For LiInBi8Te14 (P2/m), the share of Bi replaced by Sb is sought at which the formation energy equals −0.2727 eV/atom within a tolerance of 0.0040 eV/atom. The calculations are done with PBE+D3(BJ) in Quantum ESPRESSO. Only the settings 0, 12.5, 50 and 87.5 % are available for the runs.

The search begins at 0 %, where the result is −0.2838 eV/atom. The first run, at the extreme setting, gave a value that was too low, which leaves only one direction open. The run at 50 % comes next and yields −0.2366 eV/atom. Taking the last two runs and assuming a straight line, the target is expected near 12 %. The nearest possible setting is 12.5 %, and it gives −0.2737 eV/atom. This is within the tolerance, and the search ends here.